Finding the uniaxial strain along z that gives CdSe (zinc blende) a desired energy above the undeformed crystal

At which uniaxial strain along z does the energy above the undeformed crystal of CdSe (zinc blende) come to 3.6 meV/atom, within 0.2 meV/atom? We settle this by calculations with r2SCAN in the unnamed plane-wave code. Calculations are available only at the following settings: -3, -2.5, -2, -1.5, -1 and -0.5 %.

Starting at -0.5 %, the result is 0.2 meV/atom. With the result too low, we can rely on a simple physical fact: the energy rises as the crystal is deformed further. The setting that this suggests next is -2 %, and it gives 2.3 meV/atom. We are closer but not there yet, so the next run goes further, to -2.5 %. It yields 3.6 meV/atom. With that, the target is met within the tolerance, and the search ends.